Calculations with PBEsol0 in PySCF were run one candidate at a time to find which of 15 crystals of three elements had a band gap of 4.66 eV, within 0.20 eV. Before these calculations, the structures were relaxed with r2SCAN.

The following table lists the mean atomic mass, already known for each candidate.

| candidate | structure | mean atomic mass (u) |
|---|---|---|
| Pb3Se2S | P-3m1 | 135 |
| Ca3PbO | Pm-3m | 69 |
| GaAlN2 | P-4m2 | 31 |
| Cu2HgCl4 | I-42m | 67 |
| Li2CuSb | F-43m | 50 |
| SrSnO3 | cubic perovskite | 51 |
| Al2InAs3 | P3m1 | 66 |
| SiGe2C3 | P3m1 | 35 |
| In2AsP | P-4m2 | 84 |
| GeSnO4 | Cmmm | 43 |
| Ge2SnC3 | P3m1 | 50 |
| CdHg3Se4 | P-43m | 129 |
| SiGeO4 | Cmmm | 27 |
| InCuSe2 | P-4m2 | 84 |
| AlInAs2 | P3m1 | 73 |

We used a trend seen in earlier results for crystals of three elements: a higher mean atomic mass mostly went with a smaller band gap. We started with CdHg3Se4, which gave 0.00 eV. Since the value was too low, the next candidate had a lower mean atomic mass. This was SiGe2C3, with a mean atomic mass of 35 u, and it gave 2.16 eV. The result was below the target, and we moved to a lower mean atomic mass with SiGeO4 (27 u), which gave 5.64 eV. A linear estimate based on the last two results gave a mean atomic mass of about 29 u. GaAlN2, with 31 u, came nearest of the candidates left and gave 4.79 eV. This was the crystal in question, found after four runs.